Target: an in-plane stress of 1.5 GPa for Ag5As (R32), within 0.2 GPa. Setting: biaxial strain in the (0001) plane. Method: PBEsol in VASP 6.6.1. Calculations are available only at -1.6, -0.8, +0.8 and +1.6 %.

A first run at −0.8 % yields −1.2 GPa. The value so far is too low. Since more stretching needs more tensile stress, the next run uses +0.8 %. It gives 1.1 GPa.

Still short of the target. A run further on, at +1.6 %, yields 2.1 GPa. Results for +0.8 % and +1.6 % enclose the target of 1.5 GPa. These settings are neighbours, and both miss the tolerance. The best result is 1.1 GPa, for +0.8 %. Interpolating linearly gives an estimate of about +1.12 %.